The runs below search 12 films with (100) faces that contain nickel for one whose work function is 2.676 eV, allowing 0.090 eV either way. Each run covers one candidate and uses r2SCAN in the unnamed plane-wave code.

Listed below is the mean nearest-neighbour distance for each candidate, known from calculations carried out earlier.

```
candidate        crystal structure                    film  mean nearest-neighbour distance (Å)
Ni3SiGe2(100)                    –  8 Å, Si at the surface                                 2.30
InNiAg(100)                   I4mm                   9.4 Å                                 2.56
GaNiPdAs(100)               Pmn2_1                   3.5 Å                                 2.30
MnGaNi2(100)                     –  8 Å, Mn at the surface                                 2.47
Ti2NiIrGe2(100)             Pmn2_1                   3.9 Å                                 2.43
AlNi3Ge2(100)                    –  8 Å, Al at the surface                                 2.33
VNi4Si2Ge(100)                   –   9 Å, V at the surface                                 2.32
NiSi(100)                     Pnma                   5.2 Å                                 2.26
La2Ni2Sn(100)               P4/mbm                   3.7 Å                                 2.51
LuNi2Ge2(100)               I4/mmm                   6.0 Å                                 2.41
LaNi2SiSn(100)                I4mm                   6.4 Å                                 2.42
ThNi(100)                     Pnma                  20.8 Å                                 2.77
```

Within films with (100) faces that contain nickel, previous results show an opposite trend between the two properties: as the mean nearest-neighbour distance increases, the work function mostly decreases. The next candidate is chosen with this in mind.

1. The first candidate is NiSi(100), and its work function comes out as 5.016 eV.
2. Too high, so the next choice is InNiAg(100), whose mean nearest-neighbour distance is larger (2.56 Å). The result is 4.254 eV.
3. The last result is too high, so a crystal with a larger mean nearest-neighbour distance is next: ThNi(100), whose mean nearest-neighbour distance is 2.77 Å. It gives 2.614 eV.

This crystal meets the target of 2.676 eV, which ends the search.